Target: a density of states near the Fermi level of 0.541 states/eV per atom for CoNiSiGe (Pmm2), within 0.004 states/eV per atom. The biaxial strain in the (010) plane is varied, and each run is calculated with AM05 in VASP. Runs can be made at -2.4, -1.2, 0, +1.2 and +2.4 % and at no other settings.

At 0 %, the first run yields 0.522 states/eV per atom. Too low, and the direction is not yet known. A probe at +2.4 % gives 0.570 states/eV per atom. By linear estimate from the last two runs, the target lies at about +1.0 %. The run at +1.2 %, the nearest setting available, gives 0.543 states/eV per atom. With the target of 0.541 states/eV per atom met within tolerance, no further run is needed. The search took three runs.